What biaxial strain in the (001) plane brings the mean nearest-neighbour distance of Cu2B2SeS3 (C2) to 2.0207 Å, within 0.0020 Å? This was settled by calculations with PBEsol, using the unnamed plane-wave code. Runs can only be carried out at the following settings: -2, -1, 0, +1 and +2 %.

A value of 2.0286 Å was obtained from the first run, at 0 %. So far the value is too high. The next setting, -2 %, was picked on the side indicated by the fact that stretching a crystal usually moves its atoms apart, and it gave 2.0123 Å. A linear estimate from the last two runs puts the target at about -1.0 %, so the nearest setting available, -1 %, was used next. It gave 2.0201 Å. The tolerance is met by this value, so the search was concluded.

The table below gives every run mentioned above, in the sequence in which it was carried out.

```
strain (%),mean nearest-neighbour distance (Å)
0,2.0286
-2,2.0123
-1,2.0201
```